### Setting the lattice parameter c of TaPb2BiO6 (P4/mmm) through the choice of pressure

For TaPb2BiO6 (P4/mmm), which pressure brings the lattice parameter c to 8.4420 Å, within 0.0100 Å? Each trial is a PBE calculation in GPAW. The available settings are 0, 3, 6 and 9 GPa. There are no runs at any other setting.

Starting point: 0 GPa, which gives 8.5896 Å.

The value so far is too high. Since pressure usually shortens the lattice parameters, the next setting to try is 6 GPa, on the side that this points to. It gives 8.4461 Å.

That is close enough to 8.4420 Å, within the tolerance, so the search ends after two runs.